This search looks for the biaxial strain in the (0001) plane that brings the strain normal to the plane of Y3Sc3InN7 (R3m) to -0.404 % within 0.080 %. All runs use PBEsol in VASP. We can run the calculations at -1.5, -0.75, +0.75 and +1.5 %, and at no other settings.

The first run, at -0.75 %, gives 0.401 %. At present the value is too high. Physics tells us that a crystal that is stretched in a plane usually gets thinner across it, so +1.5 % comes next. Its result is -0.786 %. Next, +0.75 % is chosen as the setting nearest to +0.78 %, where a straight line through the last two runs meets the target. It gives -0.391 %. This lies within the tolerance, so the search ends here.